In this exercise we ask at which pressure the lattice parameter b of TaNb3O8 (C2/m) reaches 5.705 Å, within 0.008 Å. We answer the question with PBEsol calculations in Quantum ESPRESSO. Keep in mind that runs are available only at 0, 5, 10 and 15 GPa, so the answer has to be one of these values.

The first calculation, at 0 GPa, yields 5.763 Å.

Our current result is too high, and we know that pressure usually shortens the lattice parameters. This tells us which side of the range to search, and the next run, with 5 GPa, gives 5.721 Å.

The direction was right, the distance too small. Going on to 10 GPa, we get 5.682 Å.

Although the target of 5.705 Å lies between the results for 5 GPa and 10 GPa, which are neighbours among the available settings, neither result is close enough to count. The best we can report is 5 GPa, giving 5.721 Å. Interpolating linearly between the two results suggests that the target would be reached at about 7.1 GPa.